This search aims to find which of 11 crystals of space group R3m that contain phosphorus reaches a band gap of 1.82 eV, to within 0.07 eV. The calculations use r2SCAN in VASP, one crystal after another. The crystal structures used here had previously been brought to equilibrium with PBEsol. The following table gives the known mean atomic mass for every candidate.

| candidate | mean atomic mass (u) |
|---|---|
| Ga2Sb3As2P3 | 74.75 |
| AlGa4As4P | 63.65 |
| Hg2PI | 139.76 |
| Ga3BP4 | 42.98 |
| Al2Ga2As3P | 56.14 |
| Al3InAs2P2 | 50.94 |
| Al8SbAs2P5 | 40.15 |
| Al5As4P | 46.56 |
| B4SbAs2P | 43.23 |
| Al4GaP5 | 33.25 |
| Ga2In3As2P3 | 72.67 |

The choice is guided by a trend seen in earlier results for crystals of space group R3m that contain phosphorus: those with a higher mean atomic mass mostly have a smaller band gap.

The search starts with Hg2PI, which gives 0.00 eV. That is too low, so the next candidate should have a lower mean atomic mass: AlGa4As4P, with 63.65 u. It gives 1.31 eV. A straight line through the last two results puts the target at a mean atomic mass of about 34.02 u. Of the crystals left, Al4GaP5 comes closest with 33.25 u, and it gives 1.84 eV. That is within the tolerance, so this crystal is the one the search was looking for, found after three runs.